We look for the biaxial strain in the (001) plane that brings the mean nearest-neighbour distance of Ba2I2O (Ibam) to 2.9328 Å, to within 0.0020 Å, calculating with PET-MAD-S 1.6 in UPET. Only the settings -2.25, -1.5, -0.75 and 0 % were available for the calculations.

The search begins at 0 %, with a result of 2.9607 Å. The value so far is too high. Since stretching a crystal usually moves its atoms apart, the next setting should lie on the side that corrects this, so we try -1.5 %, which gives 2.9339 Å. With this result inside the tolerance, we can stop the search.